Strain along [110] under uniaxial stress required for a given volume per atom of MgSc (CsCl type)

This memo describes a search for the strain along [110] under uniaxial stress at which MgSc (CsCl type) has a volume per atom of 23.49 Å³, with a tolerance of 0.02 Å³. The calculations use PET-MAD-S 1.6 in UPET 0.3.1. Calculations are available only at the following settings: -2, -1, 0, +1 and +2 %.

The starting point is 0 %. The result there is 23.35 Å³. With the result too low, the next setting is chosen on the side indicated by physics: stretching a crystal usually gives it more volume. The run at +1 % returns 23.48 Å³. This is within the tolerance of the target, and the search ends.